# Target lattice parameter a for Al3InSb4 (P-43m) through adjustment of the share of Sb replaced by Ge

The question here is at which share of Sb replaced by Ge the lattice parameter a of Al3InSb4 (P-43m) reaches 6.245 Å, within 0.005 Å. We answer it with r2SCAN calculations in VASP. We can run the calculation at 0, 6.25, 12.5 and 25 %, and at no other setting.

We start at 12.5 % and obtain 6.216 Å. Too low so far. We need a second point to see the trend, and a run at 6.25 % gives 6.242 Å. With this result inside the tolerance, the search is complete. It took two runs in total.